Finding the biaxial strain in the (001) plane that gives Zr2Ni (I4/mcm) a target density of states near the Fermi level

We want the density of states near the Fermi level of Zr2Ni (I4/mcm) to come to 1.155 states/eV per atom, give or take 0.008 states/eV per atom, and we look for the biaxial strain in the (001) plane that does this. Each run is a PBEsol calculation in FLEUR MaX-R8.1. The structures used here had already been relaxed with another method, PBE. Only 0, +1, +2 and +3 % can be chosen as settings for a run.

We start at 0 % and obtain 1.090 states/eV per atom. With the first run at one end of the range giving too low a value, the search can only continue toward the other end. The next step is +2 %, which yields 1.173 states/eV per atom.

The target is bracketed by 0 % and +2 %. A run at +1 %, between the two, gives 1.131 states/eV per atom. Neither +1 % nor +2 % comes within the tolerance, although the target of 1.155 states/eV per atom lies between their results. The closest is +2 %, with 1.173 states/eV per atom. A straight line between the two results reaches 1.155 states/eV per atom at about +1.6 %.

All the runs above appear in the table below, in the order in which they were performed.

```
strain (%),DOS within 0.2 eV of the Fermi level (states/eV per atom)
0,1.090
2,1.173
1,1.131
```